Sequential PBE0@PBE calculations in GPAW 26.7.0 are used to identify, among 14 crystals of four elements, a crystal with a band gap of 6.2 eV within 0.2 eV. Geometries were taken from a preceding PBE relaxation.

For guidance, the already known mean atomic mass of the candidates is tabulated below.

\begin{tabular}{lrr}
\hline
candidate & structure & mean atomic mass (u) \\
\hline
Rb2SnPbI6 & P4/mmm & 125.82 \\
Ba2TaBiO6 & R-3 & 76.06 \\
PbBPF10 & P-62m & 33.77 \\
K2GaAgF6 & Fm-3m & 36.98 \\
MgZn2CdS4 & P3m1 & 49.46 \\
NaLi7B4O10 & P1 & 12.49 \\
MgZn3TeS3 & Amm2 & 55.53 \\
KLaHf2O6 & P4/mmm & 63.10 \\
MgZrAl2O6 & R32 & 26.55 \\
AlGa3As2P2 & Pm & 55.99 \\
LuSbN2F2 & P-4m2 & 60.46 \\
Ba2LuNbO6 & Fm-3m & 63.85 \\
Al2GaInN4 & Cm & 36.82 \\
SiSnCO6 & P2 & 28.31 \\
\hline
\end{tabular}

Candidates are ordered using a trend found earlier for crystals of four elements, in which a higher mean atomic mass mostly goes with a smaller band gap.

1. Initial candidate: SiSnCO6, with 5.1 eV.
2. The last value lies below the target. Moving to a lower mean atomic mass, NaLi7B4O10 (12.49 u) is calculated, and 6.9 eV is obtained.
3. The last two points, taken as linear, give a mean atomic mass of about 18.64 u for the target. The nearest remaining candidate, MgZrAl2O6 with 26.55 u, gives 6.3 eV.

This is the crystal that was sought, and the search ends.